Which strain along [0001] under uniaxial stress gives NbCo6Mo (P-6m2) the density we want?

In this exercise, we look for the strain along [0001] under uniaxial stress at which NbCo6Mo (P-6m2) has a density of 9.666 g/cm³, to within 0.006 g/cm³. The calculations use PBE in VASP. The available runs cover -2.25, -1.5, -0.75 and 0 %, and no other settings.

The first run, at 0 %, gives 9.593 g/cm³. At this point the result is too low, and stretching a crystal usually lowers its density. The search therefore continues with -1.5 %, which yields 9.667 g/cm³. This lies within the tolerance of the target, so no further runs are needed. By interpolation, the setting for exactly 9.666 g/cm³ is about -1.480 %.